Calculations with PBEsol in the unnamed plane-wave code were run to find the share of Si replaced by Sn that brought the lattice parameter a of Si (P6_3/mmc) to 3.9297 Å within 0.0400 Å. The available runs covered 0, 12.5, 50, 75 and 100 %, and nothing in between or beyond.

Run one was done at 50 % and gave 4.2275 Å. This was too high. With only one run, the direction was not yet known, so a second run was made at 12.5 %. It gave 3.9184 Å.

The tolerance was met, and the search ended here. The runs, interpolated, gave about 13.9 % as the setting for exactly 3.9297 Å.